Setting the band gap of ZrAl2O5 (Cmcm) through the biaxial strain in the (001) plane

For ZrAl2O5 (Cmcm), the aim is to find the biaxial strain in the (001) plane at which the band gap becomes 5.34 eV, within 0.01 eV. This was done with r2SCAN, using the unnamed plane-wave code. Keep in mind that we can run it at 0, +1, +2 and +3 %, and at no other setting.

The first run, at +1 %, gave 5.30 eV. That is too low, and from one run alone it isn't clear which way to go, so the second run was at 0 %. It gave 5.34 eV. This result is close enough to 5.34 eV, so no further runs are needed. The search took two runs in total.